Candidate by candidate, PBE calculations in GPAW test 10 crystals of four elements for a formation energy within 0.100 eV/atom of -2.469 eV/atom.

From earlier calculations, the mean nearest-neighbour distance of each candidate is known. The values are as follows.

```
candidate    structure  mean nearest-neighbour distance (Å)
HfAl2PbO6         Imm2                                1.985
Hf2TaC2N         P-3m1                                2.272
Fe5Co2Ni2Pd     P4/mmm                                2.485
AlAgSn2O6       P4/mmm                                2.150
TaGaGeC           P3m1                                2.219
Ba2HfCrO6       P4/mmm                                2.164
ZnCrGaFe          P4mm                                2.584
ZrTiSi2Ge2        F222                                2.658
Ta2Nb2CN3        P-6m2                                2.209
NbVBC              R3m                                2.163
```

In earlier results for crystals of four elements, candidates whose mean nearest-neighbour distance is larger mostly have a formation energy that is higher. This guides which one the search tries.

ZnCrGaFe goes first, with a formation energy of 0.088 eV/atom. Since the value lies above the target, we choose HfAl2PbO6 for its smaller mean nearest-neighbour distance, 1.985 Å. Its result is -2.538 eV/atom. The result for HfAl2PbO6, -2.538 eV/atom, meets the target, and the search ends after two runs.